Which strain along [1-100] under uniaxial stress gives GeC (R-3m) the wanted basal-plane lattice thermal conductivity at 300 K

For GeC (R-3m), we vary the strain along [1-100] under uniaxial stress and calculate the basal-plane lattice thermal conductivity at 300 K with PBEsol in GPAW until it meets 130 W/(m K), within 1 W/(m K). Only the settings 0, +1, +2 and +3 % are available for runs.

A first run at +2 % returns 136 W/(m K). To find the direction after a result above the target, we run at +1 % and obtain 141 W/(m K). From a linear estimate on the last two points, the target lies at about +3.2 %. The run at the nearest setting, +3 %, gives 130 W/(m K). The target of 130 W/(m K) is met within the tolerance, so no further run is needed.